Adjusting the strain along [111] under uniaxial stress to set the density of states near the Fermi level of Ti3Ir (Pm-3n)

The aim here is to find the strain along [111] under uniaxial stress at which Ti3Ir (Pm-3n) has a density of states near the Fermi level of 1.36 states/eV per atom, to within 0.01 states/eV per atom, using PBE in FLEUR. Runs can be carried out at -2.4, -1.6, -0.8 and 0 % but not in between or beyond these settings.

We start at 0 %, which gives 1.39 states/eV per atom. With the first run already at an end of the range and its value too high, there was just one direction left to go. Moving that way to -1.6 % gave 1.32 states/eV per atom. A linear estimate through the two most recent results points to about -0.69 %. At -0.8 %, the nearest setting available, we get 1.36 states/eV per atom. The result falls within the tolerance, which completes the search in three runs.

The runs discussed so far are gathered below, listed in the sequence in which they were done.

| strain (%) | DOS within 0.2 eV of the Fermi level (states/eV per atom) |
|---|---|
| 0 | 1.39 |
| -1.6 | 1.32 |
| -0.8 | 1.36 |